Among 9 crystals of space group R-3 that contain oxygen, we want one whose lattice parameter a comes to 5.310 Å, within 0.020 Å. The calculations use PBE+D3(BJ) in CP2K 2026.2, one candidate at a time.

Here is the mean atomic mass of each candidate, which is already known:

| candidate | mean atomic mass (u) |
|---|---|
| CaZnC2O6 | 22.5 |
| CdSnO3 | 55.8 |
| ZnSiO3 | 28.3 |
| ZnSnO3 | 46.4 |
| MgSnO3 | 38.2 |
| AlGaO3 | 28.9 |
| MgGeO3 | 29.0 |
| Al2O3 | 20.4 |
| MgSiO3 | 20.1 |

To choose well, we use what earlier results show for crystals of space group R-3 that contain oxygen, namely that a higher mean atomic mass mostly comes with a larger lattice parameter a.

We start with Al2O3. Its lattice parameter a comes out as 4.824 Å.

To bring the value up, we go to a crystal with a higher mean atomic mass: MgSnO3, at 38.2 u. This gives 5.353 Å.

We are above the target, which points to a lower mean atomic mass. The next candidate is MgGeO3, with a mean atomic mass of 29.0 u, and it gives 5.024 Å.

Here the search comes to an end without a hit. To see why, look at the range: based on what we have computed and the rule behind the search, the mean atomic mass should sit between 29.0 u and 38.2 u. Every candidate still left lies outside it. Of the crystals we did compute, MgSnO3 came closest, with 5.353 Å.